Out of 11 crystals that contain palladium, I want one whose density of states near the Fermi level comes to 0.406 states/eV per atom within 0.010 states/eV per atom. The calculations use PBE+D3(BJ) in GPAW 26.7.0, and I do them for one candidate at a time. From earlier calculations I already have the mean nearest-neighbour distance of every candidate. They are listed here.

| candidate | structure | mean nearest-neighbour distance (Å) |
|---|---|---|
| TaNbPdS6 | Cm | 2.4022 |
| Pd2Te2SeS | P3m1 | 2.5775 |
| Ta2PdSe2S4 | C2/m | 2.4392 |
| PdAsSe | Immm | 2.6534 |
| PdS2 | CdI2 type | 2.4015 |
| TaNbPdSe6 | Cm | 2.5307 |
| PdAs2 | I4/mmm | 2.7067 |
| Ta2PdSe4S2 | C2/m | 2.4679 |
| HfPd2Te4Se2 | P3m1 | 2.6887 |
| NiPdTe4 | P2/m | 2.5988 |
| HfPdTe2Se2 | Pm | 2.6330 |

For crystals that contain palladium, earlier results link a larger mean nearest-neighbour distance to a higher density of states near the Fermi level in most cases. That guided which candidate I took.

I began with Ta2PdSe2S4. Its density of states near the Fermi level comes out as 0.181 states/eV per atom. Below the target, so next comes HfPdTe2Se2, whose mean nearest-neighbour distance is larger at 2.6330 Å. It gives 0.315 states/eV per atom. That is too low, so the next candidate should have a larger mean nearest-neighbour distance. I chose PdAs2, whose mean nearest-neighbour distance is 2.7067 Å. It gives 0.411 states/eV per atom. This is the crystal I was looking for, so the search ends here.